**Selecting from crystals that contain scandium on the basis of mean nearest-neighbour distance**

One at a time, 9 crystals that contain scandium are calculated with PBEsol in Quantum ESPRESSO 7.5 until one shows a mean nearest-neighbour distance of 2.2818 Å, within 0.0200 Å.

Each candidate's mean atomic mass is known beforehand and appears in the table below.

```json
[
  {"candidate": "MgSc6CdC2", "structure": "Fm-3m", "mean atomic mass (u)": 43},
  {"candidate": "YSc2GaN4", "structure": "I4/mmm", "mean atomic mass (u)": 38},
  {"candidate": "YScN2", "structure": "C2", "mean atomic mass (u)": 40},
  {"candidate": "ScAl2Sb3", "structure": "P-6m2", "mean atomic mass (u)": 77},
  {"candidate": "ScAl2GaO6", "structure": "Pmma", "mean atomic mass (u)": 26},
  {"candidate": "Sc3InC", "structure": "Pm-3m", "mean atomic mass (u)": 52},
  {"candidate": "Sc2MnSiN4", "structure": "P-6m2", "mean atomic mass (u)": 29},
  {"candidate": "ScAl2InN4", "structure": "Imma", "mean atomic mass (u)": 34},
  {"candidate": "Sc6Al3Ga2BN12", "structure": "P31m", "mean atomic mass (u)": 28}
]
```

Since earlier results for crystals that contain scandium show a higher mean atomic mass mostly going with a larger mean nearest-neighbour distance, the candidates are chosen accordingly. The first candidate is ScAl2InN4, and its mean nearest-neighbour distance comes out as 2.1089 Å. The value falls short, so the choice falls on a higher mean atomic mass: YScN2 (40 u) yields 2.2733 Å. Since this is within the tolerance of the target value, this crystal is the one that was looked for, found after two runs.